To find the strain along [001] under uniaxial stress at which AlGaIn2N4 (Pm) has a mean nearest-neighbour distance of 1.9623 Å (within 0.0005 Å), I ran a series of PBEsol calculations in VASP. Please keep in mind that only -2, -1, 0, +1 and +2 % can be computed. Intermediate settings are not accessible.

At 0 %, the calculation gives 1.9647 Å. At this point the result is too high. It is known that stretching a crystal usually moves its atoms apart, so the search moves to -2 %. This gives 1.9599 Å. Drawing a straight line through the two most recent points puts the target near -1.0 %, so the next run is at -1 %, the closest setting available, and it yields 1.9623 Å. This agrees with 1.9623 Å within the tolerance, so no further runs are needed.